Target density for Si5Pb3 (Pmm2): a search over biaxial strain in the (001) plane

Question: what biaxial strain in the (001) plane gives Si5Pb3 (Pmm2) a density of 5.805 g/cm³, within 0.009 g/cm³? The runs below use PBE as implemented in CP2K 2026.2. I can run calculations only at the following settings: -2, -1, 0, +1 and +2 %.

The first run, at -2 %, gives 5.851 g/cm³.
So far the result is too high. Because stretching a crystal usually lowers its density, the next run used 0 %. It gives 5.764 g/cm³.
A straight line through the last two runs reaches the target at about -0.9 %. The nearest available setting is -1 %, which gives 5.804 g/cm³.
The value is close enough to 5.805 g/cm³, so I end the search after three runs.